### How the biaxial strain in the (001) plane changes the minimum direct gap of Ge2SeS (Pm)

Which biaxial strain in the (001) plane gives Ge2SeS (Pm) a minimum direct gap of 1.457 eV? We accept any result within 0.009 eV. To find out, we run r2SCAN calculations in the unnamed plane-wave code. The crystal structures were relaxed before these calculations. This was done with another method, r2SCAN+rVV10. Keep in mind that only a few settings are available. They are 0, +1, +2 and +3 %.

First we try +1 %. We obtain 1.359 eV. The target is higher than this. With only one run, the direction is unknown. So we also calculate at 0 %, which yields 1.180 eV. A straight line through the two latest points crosses the target at roughly +1.5 %. So we go to +2 %, the nearest setting. This gives 1.436 eV. The direction was correct, but the step was too small. So we try +3 %. The result is 1.459 eV. This value lies within the tolerance. The search ends after four runs.